**Which of the films with (11-20) faces has the surface energy we want?**

Among 9 films with (11-20) faces, the aim is one with a surface energy of 0.734 J/m², give or take 0.030 J/m². The surface energy is calculated with PET-OMat-S+D3(BJ) in UPET for one candidate after another.

For every candidate, the mean nearest-neighbour distance is known from previous calculations:

<table>
<tr><th>candidate</th><th>crystal structure</th><th>film</th><th>mean nearest-neighbour distance (Å)</th></tr>
<tr><td>Zn2CdSeS2(11-20)</td><td>P3m1</td><td>5.9 Å</td><td>2.36</td></tr>
<tr><td>Zn3CdSe2S2(11-20)</td><td>P3m1</td><td>6.0 Å</td><td>2.37</td></tr>
<tr><td>Ca2TeSe(11-20)</td><td>R3m</td><td>7.1 Å</td><td>2.83</td></tr>
<tr><td>Ga2AsP(11-20)</td><td>R3m</td><td>4.0 Å</td><td>2.35</td></tr>
<tr><td>Mg3HgTe2S2(11-20)</td><td>P3m1</td><td>10.8 Å</td><td>2.52</td></tr>
<tr><td>MgSiN2(11-20)</td><td>P3m1</td><td>6.2 Å</td><td>1.77</td></tr>
<tr><td>AlInAsP(11-20)</td><td>R3m</td><td>4.0 Å</td><td>2.40</td></tr>
<tr><td>Hf2P2S(11-20)</td><td>P-3m1</td><td>7.5 Å</td><td>2.43</td></tr>
<tr><td>MgCdSe2(11-20)</td><td>P3m1</td><td>8.6 Å</td><td>2.56</td></tr>
</table>

For films with (11-20) faces, earlier calculations suggest that the surface energy is mostly lower when the mean nearest-neighbour distance is larger. The choice of candidates follows that trend.

A calculation for AlInAsP(11-20) opens the search and yields 0.671 J/m². Below the target, then. Next in line is Ga2AsP(11-20), chosen for its smaller mean nearest-neighbour distance of 2.35 Å, and it gives 0.743 J/m². This crystal fits, and the search ends here.